## In2BiSb (P2_1/m): setting the density by changing the biaxial strain in the (001) plane

This search looks for the biaxial strain in the (001) plane at which the density of In2BiSb (P2_1/m) comes to 8.030 g/cm³, within 0.009 g/cm³. Each run uses PBEsol in VASP 6.6.1. Only the values 0, +0.8, +1.6 and +2.4 % can be sampled in the calculations.

The starting point is +0.8 %. It gives 8.116 g/cm³. The value so far is too high. We know that stretching a crystal usually lowers its density. The next run therefore used +1.6 %. It gave 8.057 g/cm³. The last step went the right way but not far enough. The next run is at +2.4 %, further on, and gives 8.014 g/cm³. The results for +1.6 % and +2.4 % lie on either side of the target of 8.030 g/cm³. These settings are neighbours. Neither is within the tolerance, so no setting fits. The nearest result is 8.014 g/cm³, from +2.4 %. Between the two, a straight line reaches the target at about +2.10 %.